In this exercise, we look for the pressure at which WSiGeO6 (P2) has a band gap of 2.39 eV, to within 0.02 eV. The calculations use LDA in GPAW. The atomic positions and cell shapes were relaxed with rev-vdW-DF2 first. The available runs cover 0, 3, 6 and 9 GPa, and no other settings.

The calculation at 0 GPa comes out at 2.71 eV. With 3 GPa, the next run gives 2.53 eV. This is the only direction left, because the first run used the last setting at one end of the range and its value was too high. The linear estimate from the last two runs is about 5.3 GPa. Of the available settings, 6 GPa is nearest. It gives 2.46 eV. A straight line through the last two runs reaches the target at about 9.0 GPa. The nearest available setting is 9 GPa, which gives 2.40 eV. That meets the target of 2.39 eV within the tolerance, and the search ends.